A step-by-step search among crystals that contain silver for a target minimum direct gap

We have 14 crystals that contain silver. We want one with a minimum direct gap of 5.27 eV, give or take 0.09 eV. Each candidate is calculated separately with PBE0@PBE in GPAW 26.7.0. Keep in mind how the structures were prepared. They were relaxed earlier with PBE. We already know the mean atomic mass of each candidate. They are shown in the table below.

```
candidate,structure,mean atomic mass (u)
KAgSiF6,F-43m,32
LiAg3Br4,C2/m,81
LuAgO2,R-3m,79
AgPS3,C2/m,47
LiAgF2,R-3m,38
NaAgGeO3,Pmm2,42
Na3Ag2Cl5,C2/m,46
LiTaNbAgO6,R3,48
Li2AgBr3,C2/m,60
AgBS2,I-42d,46
LiAgF2,Pmn2_1,38
RbAgIBr,R3m,100
Ag2S,Pn-3m,83
Li2Al3AgO6,C2/m,25
```

Here is a useful pattern from earlier results. Among crystals that contain silver, the minimum direct gap is mostly smaller when the mean atomic mass is higher. This guides the search.

The first candidate is AgPS3. Its minimum direct gap comes out as 3.64 eV.

The result is below what we want. We turn to Li2Al3AgO6, which has a lower mean atomic mass of 25 u. Its calculation gives 5.29 eV.

Here we have found the crystal we were looking for. No more candidates need checking.